The aim is to find the strain along [001] under uniaxial stress that brings the uniaxial stress of ZrTa2C3 (P2_1/m) to −2.5 GPa, within 0.3 GPa. Each run is a SevenNet-0 calculation in SevenNet. For reference, the available settings are -1, -0.5, +0.5 and +1 %, and no others.

Starting at −0.5 %, the calculation gives −1.3 GPa. So far the result is too high, and more stretching needs more tensile stress. The search therefore continues with −1 %, and the value becomes −2.5 GPa. This lies within the tolerance, so the search ends after two runs.